The goal is the biaxial strain in the (0001) plane at which MgSiO3 (R3c) has a minimum direct gap of 5.315 eV, to within 0.050 eV. Each run uses RPBE in SIESTA. PBE was used for the relaxation that preceded these calculations. Calculations can be done for -2.4, -1.2, 0, +1.2 and +2.4 % and for no other setting.

At +2.4 %, the result is 4.550 eV. The result is too low, and the first run sat at the edge of the range. So only one direction is left. Running 0 % gives 5.080 eV. The linear estimate from the last two runs is about -1.1 %. We take -1.2 %, the nearest available, and obtain 5.287 eV. This is within the tolerance. The search ends.